The task is to find the pressure at which Ba2LaSbO6 (C2/m) has a density of 6.760 g/cm³, to within 0.030 g/cm³. Calculations with PBEsol, run in VASP, are used for this. The setting can take only the values 0, 3, 6 and 12 GPa, and each run uses one of these.

The first run, at 0 GPa, gives 6.548 g/cm³. The current value is too low, and pressure raises the density. Accordingly, 6 GPa is chosen next. It gives 6.834 g/cm³.

The results at 0 GPa and 6 GPa bracket the target. A run at 3 GPa, between them, gives 6.696 g/cm³. Thus no setting qualifies. The target of 6.760 g/cm³ is bracketed by 3 GPa and 6 GPa, adjacent in the list of settings, and both fall outside the tolerance. Closest: 3 GPa, with 6.696 g/cm³. Linear interpolation between the two results: about 4.4 GPa.